**Finding the biaxial strain in the (001) plane at which YScInN3 (Imm2) reaches a given mean nearest-neighbour distance**

At what biaxial strain in the (001) plane does the mean nearest-neighbour distance of YScInN3 (Imm2) reach 2.260 Å, to within 0.001 Å? We answer this with calculations using PBEsol in GPAW. In this exercise the calculations can be carried out only at the settings -2.4, -1.6, -0.8 and 0 %, so the answer must be chosen from among these values.

Our first run is made at 0 %, and it gives 2.282 Å.

At this stage the value is too high. It is known that stretching a crystal usually moves its atoms apart, and so the setting -0.8 % should bring the value closer to the target. The run gives 2.275 Å.

A straight line through the last two runs reaches the target at about -2.51 %. The nearest available setting is -2.4 %, and it gives 2.260 Å.

This falls within the tolerance, and with it the search ends after three runs in all.